Calculations with PBEsol in GPAW are used to find out at which share of Si replaced by Ge the formation energy of Si3N4 (Fd-3m) equals -1.1239 eV/atom, within 0.0500 eV/atom. Only the following settings are available for runs: 0, 66.7, 83.3 and 100 %.

A first calculation at 100 % yields -0.1242 eV/atom. The result at the extreme setting exceeds the target, which leaves settings on a single side. Of these, 66.7 % is the next to run, and it returns -0.4563 eV/atom. We moved in the right direction, but not far enough. The next run, at 0 %, gives -1.1022 eV/atom. That is within the tolerance, and the search is complete.